Among 15 films that contain phosphorus, the task is to identify a crystal whose ionisation energy equals 6.13 eV within 0.07 eV. Each candidate in turn is calculated with LAK in VASP. The geometries were taken from an earlier relaxation with PBEsol. The following table collects the band gap of every candidate, taken from earlier calculations.

```
candidate           crystal structure                     film  band gap (eV)
AlIn2P3(100)                    I-4m2                    8.1 Å          1.796
Al2SbP(11-20)                    P3m1                   12.3 Å          1.257
Al3In2As2P3(11-20)                R3m                    8.1 Å          1.840
AlIn4P5(11-20)                    R3m                    8.2 Å          1.889
GaIn4As2P3(11-20)                 R3m                    6.2 Å          0.885
AgP2(001)                      P2_1/c                   14.2 Å          0.381
Al2GaSbP2(010)                      –  12 Å, Sb at the surface          0.522
BP(110)                   zinc blende                    6.4 Å          1.086
Al2Ga2SbP2Cl3(100)                  –  10 Å, Sb at the surface          1.774
NaZnP(100)                     P4/nmm                   12.0 Å          1.373
AlP(10-10)                   wurtzite                    6.7 Å          2.398
Ga3In2As3P2(010)                 Imm2                    4.1 Å          1.565
Al2Ga2P3Cl3(100)                    –   10 Å, P at the surface          1.948
In2SbP(110)                         –   8 Å, Sb at the surface          0.790
Mg3P2(11-20)                    P-3m1                    6.2 Å          1.313
```

Earlier results for films that contain phosphorus indicate that a larger band gap mostly goes together with a higher ionisation energy. The choice of candidates was based on this.

As a starting point, AgP2(001) is calculated, giving an ionisation energy of 5.37 eV.

Since the result lies below the target, the next candidate should have a larger band gap. This is BP(110), with 1.086 eV, and its calculation gives 6.09 eV.

With this result the search is complete: this crystal is the one that was looked for, and it took two runs to find it.